For 9 crystals of space group I4_1/amd that contain oxygen, the aim was to find one with a density of 4.21 g/cm³, within 0.08 g/cm³. The density was obtained one candidate at a time, with PET-MAD-S 1.6 in UPET. The mean atomic mass is already known for every candidate and is listed below:

```
candidate  mean atomic mass (u)
YPO4                       30.6
GeO2                       34.9
SnO2                       50.2
HfO2                       70.2
ZrTiO4                     33.8
SnSiO4                     35.1
SiO2                       20.0
MgWO4                      45.4
RuO2                       44.4
```

Among crystals of space group I4_1/amd that contain oxygen, earlier results indicate that the density is mostly higher where the mean atomic mass is higher. This served as a guide in the search.

The search was started with HfO2, which gave 8.29 g/cm³. Too high a result was obtained, and the next candidate, YPO4, was picked for its lower mean atomic mass of 30.6 u. Its result is 4.25 g/cm³. The search ended with YPO4: its value of 4.25 g/cm³ meets the target, after two runs.